**Searching sheets that contain boron for the desired band gap**

Among 9 sheets that contain boron, the one with a band gap of 0.42 eV, within 0.10 eV, was sought by calculating one candidate after another with rev-vdW-DF2 in VASP 6.6.1. Earlier calculations give the mean nearest-neighbour distance of every candidate, and these values are collected in the following table.

| candidate | form | mean nearest-neighbour distance (Å) |
|---|---|---|
| InB2N3 | single layer | 1.5666 |
| B2AsN | single layer | 1.6002 |
| BP | turned 180°, B over B | 1.8530 |
| B2O3 | 4 layers | 1.3742 |
| B3P2N | single layer | 1.5959 |
| BAs | single layer | 1.9559 |
| BN | turned 180°, B over N | 1.4492 |
| AlBCO | 2 layers | 1.7121 |
| AlB5N6 | 2 layers | 1.4886 |

Among sheets that contain boron, a larger mean nearest-neighbour distance has mostly gone along with a smaller band gap in earlier results, which served as a guide in this search.

The first candidate is AlB5N6, whose band gap comes out as 2.67 eV. To bring the value down, the search moves to a larger mean nearest-neighbour distance and takes BP (1.8530 Å), which gives 0.42 eV. This is the crystal the search was looking for, so no further candidates were examined.